For SiO2 (C2/c), the strain along [010] under uniaxial stress is sought at which the minimum direct gap equals 5.647 eV to within 0.004 eV. The calculations use PBEsol in VASP. Runs may be made at -4.5, -3, -1.5 and 0 %. No other settings are possible.

Starting at −1.5 %, the result is 5.671 eV.

Too high. With one run only, the direction is unclear, and a second run at −3 % is made. It yields 5.696 eV.

A straight line through the last two runs reaches the target at about −0.1 %. The nearest setting available is 0 %, which gives 5.645 eV.

This agrees with the target of 5.647 eV within the tolerance. The search stops.

The table below records each run in the order performed.

| strain (%) | minimum direct gap (eV) |
|---|---|
| −1.5 | 5.671 |
| −3 | 5.696 |
| 0 | 5.645 |